Searching crystals that contain bromine for a target band gap

Using PBE in GPAW 26.7.0, we calculate the band gap of candidates from a set of 9 crystals that contain bromine, one at a time, until one lies within 0.09 eV of 1.57 eV. Earlier calculations give the formation energy for each of the candidates, as listed below.

```
candidate	structure	formation energy (eV/atom)
NaAuBr3	C2/m	-0.7961
BaSbBr	Fmmm	-1.2647
Cs2CaZnBr6	Fm-3m	-1.6807
K2SnBr6	P4/mnc	-1.2922
KLaBr2Cl2	R3m	-2.1566
AgBr	rock salt	-0.3840
K2SeBr6	Fm-3m	-0.9975
LiInBr2	P4/mmm	-0.9933
Ag2BrCl	P4/mmm	-0.2494
```

The choice is guided by what earlier results show for crystals that contain bromine: where the formation energy is higher, the band gap is mostly smaller. The first candidate is KLaBr2Cl2, and its band gap comes out as 3.62 eV. To bring the result down, we choose K2SeBr6, whose formation energy of −0.9975 eV/atom is higher. Its result is 1.64 eV. With this result, the crystal we were after has been found.